# How to set the biaxial strain in the (001) plane so that RbAuSe (Cmcm) reaches a chosen electronic permittivity

We want the biaxial strain in the (001) plane at which RbAuSe (Cmcm) has an electronic permittivity of 4.86, give or take 0.01. The runs below use PBEsol in Quantum ESPRESSO 7.5. You can't pick an arbitrary value here. Runs are possible only at -2, -1, 0, +1 and +2 %.

I started at 0 %, which gives 4.90.

Too high, but a single run doesn't show the trend. A second run at -1 % gives 4.95.

Fitting a straight line to the last two runs suggests +0.8 %. The closest setting on offer is +1 %, and the result is 4.86.

The result is within the tolerance around the target, which ends the search after three runs.